Task: among 12 crystals that contain platinum, find one with a density of 17.0 g/cm³ ± 0.4 g/cm³. Each candidate is calculated separately with vdW-DF-cx in SIESTA. The mean atomic mass of each candidate is already known:

\begin{tabular}{lrr}
\hline
candidate & structure & mean atomic mass (u) \\
\hline
Ni2PtSi2Ge & Pm & 73.5 \\
NiPtGe2 & Pmc2\_1 & 99.8 \\
NiPtSi2 & Pmn2\_1 & 77.5 \\
PtSi & P2\_13 & 111.6 \\
NbPtIrMo5 & Pmm2 & 120.0 \\
NbPtIrW5 & Pmm2 & 174.9 \\
ZrPtSi & Pnma & 104.8 \\
Ga2Pt & antifluorite & 111.5 \\
PtW3S8 & P-6m2 & 83.6 \\
NbPtSe4 & P2/m & 100.6 \\
ZrPtSe4 & P2/m & 100.4 \\
La2PtO4 & I4/mmm & 76.7 \\
\hline
\end{tabular}

Among crystals that contain platinum, a higher mean atomic mass has mostly gone with a higher density in earlier results, and the search uses this.

ZrPtSe4 comes first and gives 7.4 g/cm³.

Below the target. Next is NbPtIrW5, whose mean atomic mass is higher at 174.9 u, with a result of 18.4 g/cm³.

Too high, so next comes a crystal with a lower mean atomic mass: NbPtIrMo5, at 120.0 u. It gives 12.8 g/cm³.

The search stops here. To reach the target of 17.0 g/cm³, the crystal should have a mean atomic mass between 120.0 u and 174.9 u. No untried candidate lies in this window. The nearest value came from NbPtIrW5: 18.4 g/cm³.